The aim is to find the biaxial strain in the (0001) plane at which the maximum zone-centre phonon frequency without LO shift of InAgAsCl (P3m1) reaches 244 cm⁻¹, to within 1 cm⁻¹. The maximum zone-centre phonon frequency without LO shift is calculated with r2SCAN in the unnamed code. Calculations are available only at the following settings: -2, -1, 0, +1 and +2 %.

Starting at 0 %, the result is 236 cm⁻¹. That falls short of the target, but one point alone does not indicate which way to go. A second run at -1 % gives 240 cm⁻¹. On a straight line through the two latest runs, the target falls at about -2.0 %. At -2 %, the nearest setting, the value is 244 cm⁻¹. That is close enough to 244 cm⁻¹, and no further runs are made. In total three runs were needed.